The goal is a mean nearest-neighbour distance of 2.1631 Å for ZrSi3Ge2C2 (P3m1), give or take 0.0030 Å. The question is what pressure gets there. We use SevenNet-0 calculations in SevenNet to find out. Runs were possible at a fixed set of settings only. These were 0, 5, 10 and 15 GPa.

The first run is at 10 GPa. It gives 2.1253 Å.

It is known that pressure usually brings the atoms closer together. With the value too low, the search turns to 0 GPa. The result there is 2.1631 Å.

The target is reached, and the search ends after two runs.